**Finding a crystal with a given density among crystals of space group P2/m**

This section searches 15 crystals of space group P2/m for one with a density of 7.092 g/cm³, to within 0.300 g/cm³. Candidates are calculated one at a time with PBEsol in VASP.

For all candidates the mean atomic mass is available in advance, as shown below.

| candidate | mean atomic mass (u) |
|---|---|
| Ti4Sb2AsP | 67.61 |
| Zr4CN3 | 52.37 |
| FeOsBi2I2 | 152.97 |
| TaNbSb4 | 126.82 |
| Zr2HfSiO8 | 43.08 |
| Cu2AgPt | 107.51 |
| GaAlAs2 | 61.64 |
| AlGa3InN5 | 42.10 |
| Co2CuPt | 94.12 |
| Zr2GeSnO8 | 41.81 |
| Cr3WSb4 | 103.36 |
| LaScO3 | 46.37 |
| AlIn5N6 | 57.09 |
| HfNb2MoN4 | 64.53 |
| ZrHf2MoN4 | 75.02 |

For crystals of space group P2/m, it is known from earlier results that the mean atomic mass and the density mostly rise together: those with a higher mean atomic mass tend to have a higher density. This served as a guide in choosing. The first candidate is Cr3WSb4, and its density comes out as 8.722 g/cm³. The value exceeds the target, and the search therefore moves to a lower mean atomic mass. For ZrHf2MoN4, with a mean atomic mass of 75.02 u, the result is 11.232 g/cm³. The result for ZrHf2MoN4 moved away from the target, contrary to the rule of thumb, which shows that the mean atomic mass is not the only factor. The search nevertheless continues. With the result too high, AlGa3InN5 is chosen next for its lower mean atomic mass of 42.10 u. It gives 7.123 g/cm³. This crystal therefore meets the target of 7.092 g/cm³, and no further candidates need to be examined.